### CaPd2Si2 (Fmmm): setting the lattice parameter a by varying the share of Pd replaced by Au

For CaPd2Si2 (Fmmm), the share of Pd replaced by Au is sought at which the lattice parameter a comes to 6.003 Å (within 0.010 Å). Calculations with PBEsol in VASP 6.6.1 were used for this. Only a fixed set of settings can be used for the runs, namely 0, 25, 50, 75 and 100 %.

At 25 %, a value of 5.963 Å is obtained.

Too low a value is obtained. To find the direction, a further run was made at 50 %, with a result of 5.997 Å.

With this, the tolerance is satisfied and the search was stopped.